Screening films that contain nitrogen by ionisation energy

Among 9 films that contain nitrogen, we seek one with an ionisation energy of 5.308 eV, allowing a deviation of 0.050 eV. Each candidate is calculated separately with PBE+D3, using SIESTA. The geometries come from an earlier relaxation with PBE and were kept as they were for the present calculations. Values of the band gap for all candidates, taken from earlier calculations, appear in the following table.

```
candidate       crystal structure    film  band gap (eV)
AlN(11-20)               wurtzite   7.8 Å           2.78
Mg2SiSnN4(100)                I-4   4.7 Å           0.74
NaGeN(11-20)               P6_3mc   7.8 Å           0.82
AlCuNCl(11-20)               P3m1   6.5 Å           1.55
Al2InN3(11-20)               P3m1   4.9 Å           0.78
Si3N4(0001)                P6_3/m   7.3 Å           1.77
GaN(10-10)               wurtzite  11.2 Å           1.52
GaAlN2(010)                    Cm   4.8 Å           1.58
ZnGeN2(100)                Pna2_1   8.3 Å           1.17
```

The choice of candidates followed a trend seen in earlier results for films that contain nitrogen, where a larger band gap mostly comes with a higher ionisation energy. The search starts with GaN(10-10), whose ionisation energy comes out at 5.538 eV. That result is too high, so the next candidate is a crystal with a smaller band gap: ZnGeN2(100), whose band gap is 1.17 eV. It gives 5.278 eV. This crystal is therefore the one the search was looking for, found after two runs.